# Locating the pressure at which H5C5N3O (P-1) attains a target volume per atom

Using the unnamed code at the r2SCAN+D3(BJ) level, we search for the pressure at which H5C5N3O (P-1) attains a volume per atom of 7.46 Å³, to within 0.05 Å³. Runs are available exclusively at 0, 2, 4, 6 and 8 GPa, and no intermediate settings were examined.

At 6 GPa, the first run returns 7.57 Å³.

The result to date is too high. It is established that pressure lowers the volume per atom, so the search continues with 8 GPa, for which a value of 7.31 Å³ is obtained. The target of 7.46 Å³ is bracketed by the neighbouring settings 6 GPa and 8 GPa, but both results lie outside the tolerance. The best available setting is 6 GPa, which gives 7.57 Å³, and a straight-line interpolation puts the target at approximately 6.8 GPa.